**ScAu2BiO4 (P-3m1) with the biaxial strain in the (0001) plane varied to match a required density**

We wanted to find the biaxial strain in the (0001) plane at which the density of ScAu2BiO4 (P-3m1) came to 9.34 g/cm³, within 0.02 g/cm³, and answered this with r2SCAN calculations in GPAW 26.7.0. Runs could be carried out only at -1.5, -0.75, 0, +0.75 and +1.5 %, so the search was restricted to these settings.

We began at +0.75 % and obtained 9.17 g/cm³. The result so far was too low. Since stretching a crystal usually lowers its density, the next run used 0 %, which gave 9.26 g/cm³. Treating the last two results as lying on a straight line gave an estimate of about -0.67 %, so the next run was made at -0.75 %, yielding 9.35 g/cm³. This fell within the tolerance, so the search was complete after three runs.